Finding the strain along [100] under uniaxial stress that gives GaIn3Te3Se (Immm) the density we want

We want to find the strain along [100] under uniaxial stress at which GaIn3Te3Se (Immm) has a density of 6.622 g/cm³, give or take 0.005 g/cm³. To get there, we run PBEsol in VASP. Keep in mind that the choices are 0, +0.8, +1.6 and +2.4 %. We can't do a run at any other setting.

Starting at 0 %, we get 6.722 g/cm³.

So far the result is too high. The physics helps here: stretching a crystal usually lowers its density. Following that, we pick +0.8 %, which comes out at 6.686 g/cm³.

If you draw a straight line through the last two points, it reaches the target near +2.22 %. So we go to +2.4 %, the closest available, and get 6.623 g/cm³.

This is close enough to 6.622 g/cm³, within the tolerance, so the search is done after three runs.